Searching crystals that contain sodium for a target formation energy

Which of 11 crystals that contain sodium has a formation energy of −1.691 eV/atom, within 0.100 eV/atom? To find out, I calculated the formation energy with PBEsol in VASP for one candidate after another. Each candidate's volume per atom is known from earlier calculations and is given in the following table.

```
candidate             volume per atom (Å³)
Na2LiSc3N3Cl3 (Cm)                  15.375
NaLiFe2Bi2 (P4mm)                   21.398
NaLiCO3 (C2/m)                      10.768
NaNO3 (R-3c)                        12.412
CsKBa2Na8 (P3m1)                    46.197
BaNa2MgP2O8 (P-3m1)                 12.142
Na3I2Br (P4/mmm)                    29.417
Na3LiAgBr2Cl3 (Imm2)                21.917
NaLiTa2S6 (Cmmm)                    19.655
Na2ScBiSb (P4/nmm)                  30.226
NaHf2AlO6 (P4/mmm)                  12.860
```

I chose candidates using a trend from earlier results for crystals that contain sodium. Within this group, a larger volume per atom is mostly accompanied by a higher formation energy.

For the first candidate, Na2ScBiSb, I obtained −0.154 eV/atom. Since the result was too high, the next candidate needed a smaller volume per atom. I chose NaHf2AlO6, with 12.860 Å³, and got −2.501 eV/atom. A straight line through the last two results puts the target at a volume per atom of about 18.853 Å³. Of the candidates left, NaLiTa2S6 comes nearest with 19.655 Å³, and it gave −0.931 eV/atom. The last two results place the target at a volume per atom of about 16.366 Å³ on a straight line. Nearest among the remaining crystals is Na2LiSc3N3Cl3 (15.375 Å³), which gave −1.636 eV/atom. With this result within the tolerance, the search is over after four runs, and this is the crystal I was after.